Tuning the elastic constant C11 of InAlN2 (R-3m) by varying the biaxial strain in the (0001) plane

The aim was an elastic constant C11 of 349.03 GPa for InAlN2 (R-3m), within 5.00 GPa, by varying the biaxial strain in the (0001) plane. Calculations used PBEsol in Quantum ESPRESSO. Only -1, 0, +1 and +2 % are available as settings for the runs.

The run at 0 % gives 412.54 GPa. The value is too high, and one run does not show which way to go. A run at −1 % gives 444.41 GPa. From a straight line through the last two results, the target lies at about +2.0 %. At +2 %, the closest setting, the value is 350.85 GPa. This lies within the tolerance, which ends the search after three runs.

Each run from the steps above is given in the table below, in the order performed.

| strain (%) | C11 (GPa) |
|---|---|
| 0 | 412.54 |
| −1 | 444.41 |
| 2 | 350.85 |